The aim is to find the pressure for which PtSn (NiAs type) has a lattice parameter a of 4.0759 Å, with a tolerance of 0.0030 Å. Each run is a calculation with PET-OMAD-S in UPET. Calculations are available only at the following settings: 0, 2, 4 and 6 GPa.

A first calculation at 0 GPa yields 4.1208 Å.

At this point the result is too high. It is known that pressure usually shortens the lattice parameters. The search therefore continues with 4 GPa, and the value becomes 4.0766 Å.

With this result the target of 4.0759 Å is met, and the search ends.